Question: which of 9 crystals of three elements has an effective electron mass of 0.32 mₑ, within 0.03 mₑ? The effective electron mass is calculated for one candidate at a time, with r2SCAN in GPAW. Known band gap values for the candidates, from earlier calculations:

```
candidate	structure	band gap (eV)
ZrHfO4	R-3m	3.98
Ca4I5Br3	Cm	4.02
NaBiTe2	I4_1/amd	0.56
ScInO3	P6_3/mmc	2.98
Cs2SnBr6	Fm-3m	1.82
Mg4CBr4	I4/mmm	1.51
WPbO4	P2_13	4.83
CdPbSe2	P-4m2	1.05
NaAlTe2	I-42d	2.86
```

For crystals of three elements, earlier results link a larger band gap with a larger effective electron mass in most cases. Candidates are picked with this in mind.

1. The first calculation, for WPbO4, gives 3.01 mₑ.
2. Since the value is too high, a crystal with a smaller band gap is chosen next. This is NaBiTe2, with 0.56 eV, and it gives 0.07 mₑ.
3. A straight line through the last two results puts the target at a band gap of about 0.92 eV. Nearest among those left is CdPbSe2 (1.05 eV), which gives 0.31 mₑ.

Match found. The search ends with this crystal.